Among 13 sheets that contain selenium, one with an ionisation energy of 5.68 eV, within 0.05 eV, was sought. Candidates were calculated one after another with r2SCAN+D3(BJ) in VASP. Structure relaxation had been done earlier with PBE+D3(BJ). Each candidate's band gap, as obtained in earlier calculations, is given in the following table.

| candidate | form | band gap (eV) |
|---|---|---|
| Bi2TeSe2 | 2 layers | 0.994 |
| Bi2Se3 | 2 layers | 0.737 |
| P2Se3 | 3 layers | 1.790 |
| Sb2Se3 | 3 layers | 0.950 |
| Sb4Te4SeS | 2 layers | 0.588 |
| Bi2Te2Se | 3 layers | 0.542 |
| Bi4Se3S3 | single layer | 1.304 |
| Sb4Se3S3 | 2 layers | 1.135 |
| As2Se3 | 2 layers | 0.920 |
| In2TeSe | 2 layers | 1.188 |
| Al2SeS | single layer | 2.395 |
| InBiSe3 | single layer | 0.856 |
| SnSeS | single layer | 1.217 |

For sheets that contain selenium, earlier results indicated that the ionisation energy was mostly higher when the band gap was larger. Candidates were picked on that basis.

First, Sb4Se3S3 was calculated. Its ionisation energy came out as 5.35 eV. Too low. A larger band gap was sought, and Bi4Se3S3, at 1.304 eV, gave 6.37 eV. A straight line through the last two results put the target at a band gap of about 1.190 eV. Of the remaining candidates, In2TeSe came nearest (1.188 eV) and gave 5.71 eV. With this result inside the tolerance, the crystal was identified and no further candidates were examined. The search used three runs.